This section asks what share of P replaced by Sb brings the bulk modulus of GaIn4P5 (Imm2) to 67.01 GPa. A tolerance of 1.00 GPa applies, and the calculations use PET-OMAD-S in UPET 0.3.1. The accessible settings are limited to 0, 40, 60, 80 and 100 %.

Starting at 100 %, the calculation returns 41.29 GPa. The first run used an extreme setting, and its value was too low. Only settings on one side therefore remain. The next run uses 80 %. It gives 44.92 GPa. The last step went the right way but not far enough. The next run is at 40 %, further on. It gives 54.31 GPa. The last change brought the value closer without reaching the target. A further step to 0 % gives 66.57 GPa. This result is within the tolerance. No further run is needed.